# Which pressure gives Zr3Hf2O10 (R-3m) the wanted density

The question here is which pressure brings the density of Zr3Hf2O10 (R-3m) to 8.31 g/cm³, within 0.01 g/cm³. I ran LDA in SIESTA 5.4.2 to find it. The available runs cover 0, 2, 4 and 6 GPa and nothing in between.

I start at 4 GPa and get 8.43 g/cm³.

At this point the value was too high, and it is known that pressure raises the density. Following that, I tried 0 GPa, which gave 8.31 g/cm³.

That is within the tolerance, so I ended the search here after two runs.